## Worked example: choosing from crystals of space group C2/m by minimum direct gap

Among 11 crystals of space group C2/m, which one has a minimum direct gap equal to 3.75 eV, to within 0.10 eV? We answer this by calculating the minimum direct gap of candidates in turn, using PBEsol in VASP.

From earlier calculations, the formation energy of each candidate is already known, as listed below.

| candidate | formation energy (eV/atom) |
|---|---|
| Sr2SO5 | −2.4085 |
| YAl2InN4 | −0.9806 |
| SrCa4O5 | −3.0025 |
| Ca2ZrPtO6 | −2.5227 |
| Sr2MgTeO6 | −2.4392 |
| Sc5Al3N8 | −1.7383 |
| NaTlSb2Te4 | −0.3204 |
| Rb2LuYMg8Sb8 | −0.5386 |
| TlCu7O4 | −0.4259 |
| Pb2TeO5 | −1.0731 |
| Pb7Te6Se | −0.3936 |

For crystals of space group C2/m, earlier results indicate that the minimum direct gap is mostly smaller where the formation energy is higher. We let this steer the search.

Starting with TlCu7O4, the calculation gives 0.52 eV. The target has not been reached, and so the next choice is SrCa4O5, with a lower formation energy (−3.0025 eV/atom). This gives 3.69 eV. This crystal is therefore the one we wanted, found after two runs.